The aim here is a density of 4.390 g/cm³ for Mg2TiGeO6 (R3), to within 0.004 g/cm³, by adjusting the strain along [0001] under uniaxial stress. Each trial is a calculation with PBEsol in VASP 6.6.1. It helps to keep in mind that the calculations cover just -1.6, -0.8, 0, +0.8 and +1.6 %, and nothing beyond these settings.

Starting at 0 %, the calculation returns 4.403 g/cm³. The value so far is too high. Since stretching a crystal usually lowers its density, the next setting to try is +1.6 %, on the side this points to. It gives 4.359 g/cm³. A straight line through the last two runs reaches the target at about +0.47 %. The nearest available setting is +0.8 %, which gives 4.381 g/cm³. The target of 4.390 g/cm³ falls in the gap between two neighbouring settings, 0 % and +0.8 %. Both results stay outside the tolerance, so no setting qualifies. The best available is +0.8 %, giving 4.381 g/cm³, while a straight-line estimate between the two points to about +0.47 %.